Calculations with r2SCAN+D3(BJ), performed in VASP 6.6.1, are used to locate the biaxial strain in the (0001) plane at which InGeTe3 (R-3) has a band gap of 0.6 eV, within 0.1 eV. Within this study, a crystal can be computed at -4.5, -3, -1.5 and 0 % only.

A first calculation at 0 % yields 0.9 eV.

With the extreme setting of the first run giving too high a result, every remaining candidate lay on a single side of it. Of these, -3 % was tried next, and the calculation returned 0.6 eV.

The result falls within the tolerance, which concludes the search.